# Finding the biaxial strain in the (10-10) plane that gives Ta5P6 (P6_3/mcm) a set volume per atom

The volume per atom of Ta5P6 (P6_3/mcm) depends on the biaxial strain in the (10-10) plane. We look for the setting that gives 16.633 Å³, within 0.020 Å³. Each run uses PBEsol in VASP 6.6.1. Only a fixed set of settings is available: 0, +0.75, +1.5 and +2.25 %.

The first run, at 0 %, gives 16.319 Å³. Physics points the way here: stretching a crystal usually gives it more volume. With the value too low, we pick +1.5 %. The result is 16.645 Å³. The result is within the tolerance, so no further run is needed. To hit 16.633 Å³ exactly, the setting would be about +1.445 %, by interpolation between the runs.